There are 10 crystals of space group Pm to choose from, and the aim is a minimum direct gap of 0.59 eV, within 0.03 eV. Each candidate's minimum direct gap is computed separately at the r2SCAN+D3(BJ) level in VASP 6.6.1. From earlier work, the volume per atom is available for each of the candidates, and is collected in the following table.

| candidate | volume per atom (Å³) |
|---|---|
| W3MoSeS7 | 18.28 |
| NbGaSe2S2 | 22.53 |
| Mo4Te3SeS4 | 21.45 |
| Bi3SbTe4Se2 | 32.49 |
| Al8Te3Se3S2 | 26.42 |
| PtSnSe3S | 22.82 |
| In8Te3Se3S2 | 31.16 |
| ZrPtSe2S2 | 21.81 |
| Sc3SbTe4Se2 | 28.46 |
| Ga8Te3Se3S2 | 25.92 |

The choice is guided by earlier results for crystals of space group Pm, in which the minimum direct gap is mostly smaller where the volume per atom is larger. We begin with W3MoSeS7, which gives 1.71 eV. This is too high, so a crystal with a larger volume per atom is taken next: In8Te3Se3S2, whose volume per atom is 31.16 Å³. It gives 0.71 eV. Of the candidates not yet calculated, Bi3SbTe4Se2, with a volume per atom of 32.49 Å³, lies nearest to the linear estimate of 32.71 Å³. It gives 0.44 eV. The results so far, read alongside the rule that has steered the search, suggest that the desired crystal should have a volume per atom between 31.16 Å³ and 32.49 Å³. No untried candidate lies in this interval, so the search ends here after three runs, the closest result having been 0.71 eV, for In8Te3Se3S2.